Goal: the biaxial strain in the (001) plane where SiGe7 (P-4m2)'s mean nearest-neighbour distance comes to 2.421 Å, within 0.001 Å. Calculations are done with PBEsol in GPAW. Runs are possible only at -2.4, -1.6, -0.8 and 0 %.

Start at -1.6 %. The result is 2.426 Å. The value so far is too high. We know that stretching a crystal usually moves its atoms apart. So the next setting is -2.4 %. It gives 2.419 Å. The results for -2.4 % and -1.6 % bracket 2.421 Å. Both miss the tolerance. We report -2.4 % as the closest, with 2.419 Å. A straight line through the two results gives about -2.17 % for the target.